At which share of Na replaced by Li does the band gap of NaScNCl (R3m) reach 3.508 eV, within 0.005 eV? To answer this I ran calculations with PBEsol in the unnamed code. Please keep in mind that the runs are restricted to 0, 33.3, 66.7 and 100 %.

A first run at 66.7 % gave a value of 3.476 eV. This value is too low. As one run does not show which way to go, I tried 0 % next, which gave 3.408 eV. The last two runs, joined by a straight line, suggest about 98 %. At 100 %, the nearest setting available, the result was 3.510 eV. With this result the target is met within the tolerance, after three runs.